# Finding the share of Ni replaced by Pt at which Ta2Ni (I4/mcm) reaches a wanted lattice parameter c

Here I determine the share of Ni replaced by Pt at which Ta2Ni (I4/mcm) reaches a lattice parameter c of 5.27 Å, within 0.02 Å, by calculation with EAM in LAMMPS. Runs are only possible at 0, 25, 50, 75 and 100 %.

At 25 % I obtain 5.01 Å. The value is below the target. To learn which direction raises it, I run a second point at 50 % and get 5.09 Å. The last step went the right way but not far enough, so I go on to 75 %. It gives 5.19 Å. The straight line through the last two runs crosses the target at about 95 %. I therefore calculate at 100 %, the nearest setting, which yields 5.28 Å. The result lies within the tolerance, and I end the search.